# Looking for the right heat capacity at 300 K among crystals that contain indium

Which of 9 crystals that contain indium has a heat capacity at 300 K of 24.95 J/(K·mol of atoms), within 0.20 J/(K·mol of atoms)? We calculate the heat capacity at 300 K with PBEsol in VASP, one candidate at a time.

For every candidate, the mean atomic mass is known in advance. Here are the values:

```json
[
  {"candidate": "InAgS2 (I-42d)", "mean atomic mass (u)": 71.70},
  {"candidate": "InPt3 (Cu3Au type)", "mean atomic mass (u)": 175.01},
  {"candidate": "LiIn2Pd (Heusler)", "mean atomic mass (u)": 85.75},
  {"candidate": "In2PN (R3m)", "mean atomic mass (u)": 68.66},
  {"candidate": "ZrInNi2 (Heusler)", "mean atomic mass (u)": 80.86},
  {"candidate": "CsInSe2 (I4/mcm)", "mean atomic mass (u)": 101.42},
  {"candidate": "InAgO2 (R-3m)", "mean atomic mass (u)": 63.67},
  {"candidate": "YIn (CsCl type)", "mean atomic mass (u)": 101.86},
  {"candidate": "Al2InN3 (I-4m2)", "mean atomic mass (u)": 35.13}
]
```

For crystals that contain indium, a higher mean atomic mass mostly goes with a higher heat capacity at 300 K, according to earlier results. This helps us decide which candidate to try. We start with Al2InN3. Its heat capacity at 300 K is 16.92 J/(K·mol of atoms). We need a higher result, which points to a higher mean atomic mass. YIn, with 101.86 u, gives 25.27 J/(K·mol of atoms). Fitting a straight line through the last two results, the target lies near a mean atomic mass of 99.30 u. So we try CsInSe2, with a mean atomic mass of 101.42 u, and obtain 25.01 J/(K·mol of atoms). The result is within the tolerance, and this crystal is the one the search was after.